We searched for the share of N replaced by P that brings the lattice parameter a of BN (wurtzite) to 3.0424 Å within 0.0300 Å, using PBEsol in VASP 6.6.1. We can run at 0, 37.5, 50, 75 and 100 % and at no other setting.

The first run, at 100 %, gives 3.1800 Å. Since the first run was already at an end of the range and came out too high, all remaining settings lie on one side. 75 % is next and gives 3.0343 Å. The target, 3.0424 Å, is met within tolerance, and the search ends.